Screening crystals that contain iodine for a target band gap

This study searches among 11 crystals that contain iodine for one with a band gap of 1.6 eV, to within 0.1 eV, calculating candidates one by one with PBE+D3(BJ) in ABINIT. For each candidate, the formation energy has been computed before. The following table lists these values.

| candidate | formation energy (eV/atom) |
|---|---|
| Zn2PI (P3m1) | -0.3476 |
| MgHgI4 (P2_1/m) | -0.9347 |
| K2CaH2I2 (P4/mmm) | -1.1126 |
| CuI (rock salt) | -0.1122 |
| SrPbAsI (Pmm2) | -0.7027 |
| HgPbI4 (P3m1) | -0.7421 |
| InAgI4 (P2/m) | -0.6823 |
| Mg4I7Br (P3m1) | -1.4306 |
| Ce2TeI2 (R-3m) | -1.4841 |
| As2IBrO2 (P4mm) | -0.7261 |
| P5I2 (R-3m) | 0.1396 |

Earlier results for crystals that contain iodine show that those with a higher formation energy mostly have a smaller band gap. This trend guides the choice of the next candidate.

The first calculation, for CuI, yields a band gap of 0.0 eV.

Since the last result is too low, As2IBrO2 is chosen next for its lower formation energy of -0.7261 eV/atom. The calculation gives 0.4 eV.

The value is below the target. The next candidate therefore has a lower formation energy: K2CaH2I2, at -1.1126 eV/atom, gives 3.5 eV.

A straight line through the last two results puts the target at a formation energy of about -0.8757 eV/atom. Of the crystals left, MgHgI4 comes nearest (-0.9347 eV/atom), and it gives 1.6 eV.

That value is close enough to the target of 1.6 eV, so this crystal is the one sought.